## Identifying a crystal with a specified density among crystals of four elements

The aim was to find which of 14 crystals of four elements has a density of 11.29 g/cm³, within 0.30 g/cm³. Candidates were calculated one after another using MACE-MPA-0 in MACE.

The table below gives the known mean atomic mass for each candidate.

```
candidate     structure  mean atomic mass (u)
RuWMoO8              Cm                 46.26
MnFeNiPt           Pmm2                 91.14
Ni5AgAu7Sn3        Amm2                133.52
Ba10Al10InPb       Pmm2                 89.32
ZnBe10CdO12          P1                 19.16
Co2PtRu2Si10        R3m                 53.06
CaTi2SnO6          Amm2                 35.05
Cd2CuSnO4          Pmm2                 58.88
CsLiNb2O6           R3m                 42.17
AlGaSb4As6         P3m1                 86.11
CaZrRh6Si4       P6/mmm                 71.76
Ti4In2SiO         P-3m1                 58.15
SrHfCO              R3m                 73.53
MgHgH3F            Amm2                 41.15
```

Earlier results for crystals of four elements show that those with a higher mean atomic mass mostly have a higher density. This trend guides the choice of candidates. CsLiNb2O6 was calculated first and gave a density of 4.85 g/cm³. The value was too low. The next candidate, MnFeNiPt, has a higher mean atomic mass of 91.14 u, and it gave 11.48 g/cm³. It is therefore the crystal that was looked for. The search required two runs.